## Selecting from crystals of three elements by minimum direct gap

The target is a minimum direct gap of 1.822 eV, within 0.100 eV, among 11 crystals of three elements. Each candidate is calculated separately with revPBE in FLEUR. The crystal structures come from an earlier relaxation with PBE. Each candidate comes with a known mean atomic mass, listed below.

| candidate | mean atomic mass (u) |
|---|---|
| Al2CdSe4 (spinel) | 68.9 |
| CdHg2Te3 (C2) | 149.4 |
| NbGaC2 (P6_3mc) | 46.7 |
| TiPtSi (half-Heusler) | 90.3 |
| AlCuO2 (R-3m) | 30.6 |
| Al3As2P (P3m1) | 43.6 |
| Zr3HfO8 (P-4m2) | 48.3 |
| Sc3InN4 (P-43m) | 38.2 |
| AlAuO2 (R-3m) | 64.0 |
| KMgF3 (cubic perovskite) | 24.1 |
| GeSnO4 (P2/c) | 42.6 |

For crystals of three elements, earlier results link a higher mean atomic mass to lower values of minimum direct gap in most cases, which guides the choice of candidate.

Calculated first, CdHg2Te3 gives 0.916 eV. Too low. Moving to a lower mean atomic mass, the next candidate is TiPtSi (90.3 u), which yields 1.766 eV. With 1.766 eV, TiPtSi meets the target of 1.822 eV after two runs.